The question addressed here is which of 12 crystals of four elements reaches a minimum direct gap of 1.089 eV, allowing a deviation of 0.090 eV. Candidates were calculated singly with PBE in GPAW.

The volume per atom of each candidate is known from earlier calculations and is listed in the table below.

| candidate | volume per atom (Å³) |
|---|---|
| MgCd2Se2S (Imm2) | 27.28 |
| LiAlSn2P4 (I-4) | 23.48 |
| SrNbAsO6 (P312) | 13.96 |
| MgAl4SnO8 (F-43m) | 10.85 |
| SrCaTi2O6 (I4mm) | 12.29 |
| LaSc2BO6 (R32) | 12.21 |
| ScAlInN3 (Imm2) | 11.04 |
| MoSiH2O6 (R-3) | 7.71 |
| Ca4SeCI2 (C2/m) | 28.05 |
| BiSbTe2S (C2/m) | 33.70 |
| KAg2SbS4 (I-42m) | 26.54 |
| Zr2Si2SO7 (Cm) | 12.74 |

The selection is guided by earlier results for crystals of four elements: in these, a larger volume per atom mostly goes with a smaller minimum direct gap.

The value obtained for MgAl4SnO8, the starting candidate, is 2.174 eV. The next candidate is LiAlSn2P4, selected for its larger volume per atom of 23.48 Å³, since the previous value was too high. Its result is 1.133 eV. The result falls within the tolerance, so this crystal is the one that was looked for, and the search ends after two runs.